Identifying, among crystals of three elements, a crystal with the required minimum direct gap

To identify, among 12 crystals of three elements, a crystal with a minimum direct gap of 0.61 eV to within 0.10 eV, optB88-vdW calculations in VASP 6.6.1 are carried out for one candidate after another. The calculations start from structures that had been relaxed with r2SCAN.

For each candidate, the mean atomic mass is available beforehand, as shown below.

| candidate | mean atomic mass (u) |
|---|---|
| InAlN2 (I-42d) | 42.5 |
| TiSiC2 (P6_3mc) | 25.0 |
| Ga2HgTe4 (I-4) | 121.5 |
| K2SnCl6 (Fm-3m) | 45.5 |
| Al3Sb2As (I-4m2) | 66.6 |
| W3MoO12 (P4mm) | 52.5 |
| LaInSe3 (Pnma) | 98.1 |
| Ga5As3P2 (R3m) | 63.5 |
| Y2Si2O7 (C2/m) | 31.5 |
| Y2MgO4 (I4/mmm) | 38.0 |
| ZrHfO4 (Pc) | 55.6 |
| Ga3In2N5 (I-4m2) | 50.9 |

Which candidate to try is decided with reference to crystals of three elements, for which earlier work shows that a higher mean atomic mass is mostly accompanied by a smaller minimum direct gap.

For Y2MgO4, the first crystal calculated, the minimum direct gap is 3.18 eV.

This is too high, so a crystal with a higher mean atomic mass is taken next: LaInSe3, whose mean atomic mass is 98.1 u. It gives 0.89 eV.

To lower the result, a candidate with a higher mean atomic mass is needed, and Ga2HgTe4 (121.5 u) is calculated next, giving 0.66 eV.

This is the crystal that was looked for, and no further candidates need be examined.